# Finding the pressure that gives AlB3N4 (Imm2) a target density

The aim is to find the pressure that brings the density of AlB3N4 (Imm2) to 2.678 g/cm³, within 0.010 g/cm³. Each run is a PBE+D3(BJ) calculation in the unnamed plane-wave code. For reference, the available settings are 0, 1.5, 3 and 4.5 GPa, and no others.

We begin at 0 GPa, which gives 2.428 g/cm³.

The value so far is too low. Since pressure raises the density, the next run moves to 1.5 GPa, which gives 2.530 g/cm³.

A straight line through the last two runs reaches the target at about 3.7 GPa. The nearest available setting is 3 GPa, which gives 2.607 g/cm³.

The last two points define a straight line that meets the target at about 4.4 GPa. At 4.5 GPa, the closest available setting, the value is 2.673 g/cm³.

That is close enough to the target of 2.678 g/cm³, and the search stops here.

The table below lists every run described above, in the order in which they were made.

| pressure (GPa) | density (g/cm³) |
|---|---|
| 0 | 2.428 |
| 1.5 | 2.530 |
| 3 | 2.607 |
| 4.5 | 2.673 |